**Search over share of Si replaced by Ge for a prescribed mean nearest-neighbour distance of SiC (wurtzite)**

To identify the share of Si replaced by Ge giving a mean nearest-neighbour distance of 1.883 Å (tolerance 0.003 Å) for SiC (wurtzite), we performed PBEsol calculations in VASP 6.6.1 at several settings. Runs are available at 0, 16.7, 50, 83.3 and 100 % and at no other settings.

The first run, at 16.7 %, gives 1.891 Å.
The value exceeds the target. To establish the direction of change, we ran a second calculation at 0 %, which yields 1.884 Å.
As this falls within the tolerance, the search stops, having taken two runs in total.